# Finding the share of Hf replaced by Zr that gives Hf3AlN (Cmcm) a chosen shear modulus

The aim is to find the share of Hf replaced by Zr that brings the shear modulus of Hf3AlN (Cmcm) to 103.56 GPa, to within 0.50 GPa. Calculations use r2SCAN in the unnamed plane-wave code. Only the settings 0, 33.3, 66.7, 83.3 and 100 % are available for runs.

A first run at 0 % returns 107.70 GPa. Because the first run already sat at one end of the range and came out too high, the search can only move to one side. With 33.3 %, the result is 103.68 GPa. This lies within the tolerance of the target, so the search ends after two runs.